One of 9 crystals of space group Cmm2 is wanted with a band gap of 1.7 eV, within 0.1 eV. Candidates are calculated one at a time with PBEsol, using VASP.

What earlier calculations tell us about the formation energy of the candidates is summarised in this table.

| candidate | formation energy (eV/atom) |
|---|---|
| TaAu3Te2Se2 | -0.24 |
| TaAg3Te2Se2 | -0.28 |
| TaCu3Te2Se2 | -0.35 |
| NbAu3Te2S2 | -0.07 |
| Hf2NbAlO8 | -3.24 |
| CdCuB4H16 | 0.07 |
| SiGe2SnO8 | -1.98 |
| Ti2NbMoC4 | -0.14 |
| HfGe2SnO8 | -2.19 |

Among crystals of space group Cmm2, the formation energy and the band gap tend to move in opposite directions in earlier results, so a higher formation energy points to a smaller band gap. This helps decide where to look.

1. The first candidate is Ti2NbMoC4, and its band gap comes out at 0.0 eV.
2. That is too low, so the next candidate should have a lower formation energy: HfGe2SnO8, with -2.19 eV/atom. It gives 1.8 eV.

With that, the target of 1.7 eV is met within the tolerance, and the search has found its crystal after two runs.